The aim of this series of runs is to find the share of Al replaced by Cu at which the mean nearest-neighbour distance of TiAl (P4/mmm) reaches 2.6818 Å, within 0.0060 Å. Each run is a PBEsol calculation in VASP. Because runs are possible only at 0, 25, 50, 75 and 100 %, any setting outside this list lies beyond what the data set can address.

Starting at 50 %, the value obtained is 2.6999 Å. This is too high, and a single run does not show which way to move, so a second run is made at 100 %, which gives 2.6700 Å.

From a straight line through the previous two points, the target should lie at about 80 %. The run at 75 %, the closest setting available, returns 2.6990 Å. No setting met the tolerance. 75 % and 100 % are neighbouring settings whose results lie on either side of the target of 2.6818 Å, but neither comes close enough. The closer of the two is 100 %, with 2.6700 Å, and a straight line between the two results reaches the target at about 90 %.